Which of 11 sodium-doped crystals has a change in volume per atom of -2.165 %, within 0.200 %, is determined by calculating the change in volume per atom for one candidate at a time with PBE in Quantum ESPRESSO. For each candidate, the distance to the site's neighbours has been obtained in earlier calculations. The values are as follows.

```
candidate,crystal structure,defect,mean distance to neighbours (Å)
K2CaC2O6,R-3m,"Na-doped, cell of 44 atoms",2.939
Pb3TeSe2,C2/m,"Na-doped, cell of 30 atoms",3.150
ZnCO3,R-3c,"Na-doped, cell of 40 atoms",2.335
Ca4InBi,P4mm,"Na-doped, cell of 24 atoms",3.841
LiAlO2,P4_12_12,"Na-doped, cell of 32 atoms",2.223
ZrNi2,cubic Laves,"Na-doped, cell of 24 atoms",2.924
SrTiO3,cubic perovskite,"Na-doped, cell of 40 atoms",2.812
Rb,bcc,"Na-doped, cell of 32 atoms",4.634
LiHF2,R-3m,"Na-doped, cell of 64 atoms",2.254
SrS,rock salt,"Na-doped, cell of 32 atoms",3.059
LiNbO3,R-3,"Na-doped, cell of 40 atoms",2.334
```

A trend is known from earlier results for sodium-doped crystals: a larger distance to the site's neighbours mostly goes with a smaller change in volume per atom. It is applied here to guide the choice.

The change in volume per atom of Na-doped LiNbO3, taken first, comes out as 2.212 %. A larger distance to the site's neighbours is sought because the last value is too high. The candidate Na-doped Ca4InBi (3.841 Å) is taken and gives 0.234 %. With the result too high, Na-doped Rb is calculated next, as its distance to the site's neighbours of 4.634 Å is larger. The value obtained is -2.032 %. The crystal sought is thereby found, and no further candidates are examined.